### Al5Mo (P6_322): search over strain along [0001] under uniaxial stress for a target volume per atom

Question for this entry: at which strain along [0001] under uniaxial stress does the volume per atom of Al5Mo (P6_322) come to 14.925 Å³ (within 0.020 Å³)? I answer it with r2SCAN runs in VASP 6.6.1. The settings open to me are -2, -1, 0, +1 and +2 %, and nothing else.

At 0 % the result is 15.102 Å³. The current value is too high, and stretching a crystal usually gives it more volume. That points me to -1 %, which came out at 15.009 Å³. By a straight line through the last two results, the target lies at about -1.9 %. I ran the nearest setting, -2 %, and got 14.920 Å³. That matches 14.925 Å³ within tolerance. Done.